## Finding a suitable ionisation energy among films with (001) faces

The task is to find which of 13 films with (001) faces has an ionisation energy of 6.932 eV, within 0.200 eV. We shall calculate the ionisation energy with revPBE in GPAW 26.7.0, taking one candidate after another. Note for beginners: the structures were not relaxed with the same method. That step was done beforehand with PBEsol.

The table below lists the band gap of each candidate, taken from earlier calculations.

| candidate | crystal structure | film | band gap (eV) |
|---|---|---|---|
| Ga2O3(001) | C2/m | 11.3 Å | 1.190 |
| Sc3In2N5(001) | – | 11 Å, In at the surface | 0.241 |
| ZrSO(001) | P2_13 | 11.4 Å | 1.994 |
| Ba2SnO4(001) | I4/mmm | 19.9 Å | 2.468 |
| Mg2Cd3O5(001) | – | 12 Å, Mg at the surface | 0.620 |
| ZrO2(001) | P2_1/c | 5.2 Å | 4.050 |
| Si(001) | C2/m | 20.4 Å, H-capped | 0.639 |
| SnTe(001) | rock salt | 6.3 Å | 0.622 |
| Al3In2N5(001) | – | 10 Å, In at the surface | 0.282 |
| AlN(001) | – | 10 Å, Al at the surface | 3.313 |
| SiGeN2O(001) | P2_1 | 14.4 Å | 2.837 |
| Sc2Al3N5(001) | – | 10 Å, Sc at the surface | 0.474 |
| PbS(001) | rock salt | 5.9 Å | 1.663 |

Among films with (001) faces, a larger band gap has mostly gone with a higher ionisation energy in earlier results, and this helps us decide what to try next.

The search starts with Si(001), for which we obtain 4.609 eV. Too low. Following the rule of thumb, we move to a larger band gap and try SiGeN2O(001) (2.837 eV), which gives 6.180 eV. A linear estimate from the last two results suggests a band gap of about 3.889 eV. Among those left, ZrO2(001) is nearest at 4.050 eV. Its result is 6.938 eV. That falls within the tolerance, so the search among the crystals is complete.